Search over share of Te replaced by S for a target transverse speed of sound of HgTe (zinc blende)

The aim was to find the share of Te replaced by S at which the transverse speed of sound of HgTe (zinc blende) reached 1.337 km/s, within 0.020 km/s. Each run was a Stillinger-Weber calculation in LAMMPS. The settings open to the runs were limited to 0, 25, 50, 75 and 100 %.

The first run, at 100 %, gave 1.775 km/s.

The value from the first run, made at the edge of the available settings, was too high. This left settings on one side only. 50 % came next and gave 1.435 km/s.

From the last two runs, a linear estimate placed the target near 36 %. The closest setting that could be used was 25 %, where the value was 1.405 km/s.

The direction was right, but the target was not yet reached, so 0 % came next and gave 1.336 km/s.

Since this lay within the tolerance, the search was complete.